The question here is at which biaxial strain in the (001) plane the band gap of HfSnO4 (Cmmm) reaches 3.384 eV, within 0.010 eV. We answer it with LAK calculations in VASP 6.6.1. Structure relaxation was done in an earlier step, using PBEsol. You can choose from 0, +0.8, +1.6 and +2.4 %. Other settings cannot be run.

At +1.6 %, the first calculation comes out at 3.226 eV. We are below the target, but one run does not give us a slope. At 0 %, the next run gives 3.385 eV.

This meets the target within the tolerance. The search took two runs in total. Exactly 3.384 eV would correspond to about +0.010 %, going by interpolation between the runs.